Search among films that contain gallium for a target ionisation energy

Target: ionisation energy of 4.99 eV, tolerance 0.03 eV. Candidates: 11 films that contain gallium. Method: PBE. Program: GPAW. Calculations are made one candidate at a time.

The candidates and their mean nearest-neighbour distance, as obtained in earlier calculations:

```
candidate           crystal structure   film  mean nearest-neighbour distance (Å)
CaAl2GaAs(11-20)                 P3m1  8.5 Å                                 2.66
AlGa2Sb2As(010)                  Imm2  8.6 Å                                 2.58
TaGaC2(11-20)                     R3m  8.6 Å                                 2.01
GaInBiAs(11-20)                   R3m  8.9 Å                                 2.60
Ga5Sb4As(100)                    Imm2  8.7 Å                                 2.60
Ga3Sb2As(010)                    Imm2  6.4 Å                                 2.58
Al3Ga2SbAs4(11-20)                R3m  6.2 Å                                 2.50
GaAs(10-10)                  wurtzite  7.0 Å                                 2.45
GaInAs2(010)                       Cm  6.3 Å                                 2.54
LiGaS2(110)                     I-42d  8.0 Å                                 2.29
Ga2InBiAs2(11-20)                P3m1  8.6 Å                                 2.59
```

In earlier results for films that contain gallium, crystals with a larger mean nearest-neighbour distance mostly had a lower ionisation energy, and this is used to direct the search. The first candidate is CaAl2GaAs(11-20). Its ionisation energy is 3.71 eV. The value is too low. LiGaS2(110), with its smaller mean nearest-neighbour distance of 2.29 Å, is calculated next and yields 6.35 eV. A straight line through the last two results puts the target at a mean nearest-neighbour distance of about 2.48 Å. Of the remaining candidates, Al3Ga2SbAs4(11-20) (2.50 Å) comes nearest. It gives 5.13 eV. The two most recent results, on a straight line, reach the target at a mean nearest-neighbour distance of approximately 2.52 Å. Calculated next: GaInAs2(010) (2.54 Å), with 4.96 eV. The value lies within the tolerance around the target of 4.99 eV, so this crystal is the one sought.